# Finding the biaxial strain in the (001) plane that gives AlB2N3 (I-4m2) a desired elastic constant C13

We ask at which biaxial strain in the (001) plane the elastic constant C13 of AlB2N3 (I-4m2) reaches 182.2 GPa, within 0.9 GPa, and answer this with PBEsol calculations in Quantum ESPRESSO. Runs are available at -1.6, -0.8, 0, +0.8 and +1.6 % and at no other settings.

At 0 %, the starting point, the result is 173.2 GPa. This is too low, and a single run does not tell us which way to go, so we made a second run at +0.8 %. It gives 168.8 GPa. From a straight line through the last pair of results, the target should be reached near −1.64 %. The nearest setting available to us is −1.6 %, and it yields 182.6 GPa. That result lies within the tolerance, and no further runs were needed. The search took three runs in total.

The following table brings together each of these runs in the order they were made.

| strain (%) | C13 (GPa) |
|---|---|
| 0 | 173.2 |
| 0.8 | 168.8 |
| −1.6 | 182.6 |